Search over pressure for a given minimum optical phonon frequency of Sb2Te3 (R-3m)

This part of the data set records a search for the pressure that brings the minimum optical phonon frequency of Sb2Te3 (R-3m) to 54 cm⁻¹, to within 1 cm⁻¹, using calculations with r2SCAN+rVV10 in VASP 6.6.1. Because runs are possible only at 0, 1.5, 3 and 6 GPa, any setting outside this list lies beyond what the data set can address.

The first run, at 1.5 GPa, gives 51 cm⁻¹.

The result is too low, but one run cannot show which way the setting should change, so the next calculation is done at 3 GPa. It gives 54 cm⁻¹. The value of 54 cm⁻¹ obtained at 3 GPa meets the target, so the search stops here after two runs.